We seek the share of Ti replaced by Hf at which Ti3VO8 (Cm) attains a density of 3.7 g/cm³ to within 0.2 g/cm³, determining it through PBE calculations in VASP. Calculations are available only at 0, 33.3, 66.7 and 100 %, so the answer has to be drawn from these settings.

The opening run is made at 33.3 % and returns 4.9 g/cm³.

The result exceeds the target, but one run alone does not reveal which way to move, so a further calculation at 100 % follows and gives 7.1 g/cm³.

Since the last step led away from the target, the calculation is placed on the other side at 0 % and returns 3.7 g/cm³.

As this result falls within the tolerance around the target of 3.7 g/cm³, the search stopped at this point.